At which biaxial strain in the (010) plane does the density of In3Cu2Au2Sn (Pmm2) come to 9.92 g/cm³, within 0.01 g/cm³? To answer this, PBE calculations are run in VASP at several settings. The set of settings for which runs can be carried out is fixed to -2, -1, 0, +1 and +2 %.

A first run is made at 0 %. It gives 10.01 g/cm³. The next setting follows from the fact that stretching a crystal usually lowers its density. Since the value so far is too high, the run is made at +2 %, and the result is 9.92 g/cm³. The search is complete after two runs, because this value is within the tolerance.